Which biaxial strain in the (001) plane gives LaNbPb2O6 (Amm2) a minimum direct gap of 2.833 eV, to within 0.005 eV? Calculations with PBE in CP2K are used to find out. Consider only -1.5, -0.75, 0, +0.75 and +1.5 %, since runs at any other setting are not possible here.

A first calculation at 0 % gives 2.872 eV. Since the value is too high and one run does not fix the direction, a second point is taken at -1.5 %. It gives 2.823 eV.

Between -1.5 % and 0 % the value passes the target, so the next setting is -0.75 %. The result is 2.847 eV. The target 2.833 eV is bracketed by the adjacent settings -1.5 % and -0.75 %, but no setting gives a result within the tolerance. Of the two, -1.5 % is closer, at 2.823 eV. A linear estimate places the target at about -1.19 %.

All runs are tabulated below in the order performed.

\begin{tabular}{lr}
\hline
strain (\%) & minimum direct gap (eV) \\
\hline
0 & 2.872 \\
-1.5 & 2.823 \\
-0.75 & 2.847 \\
\hline
\end{tabular}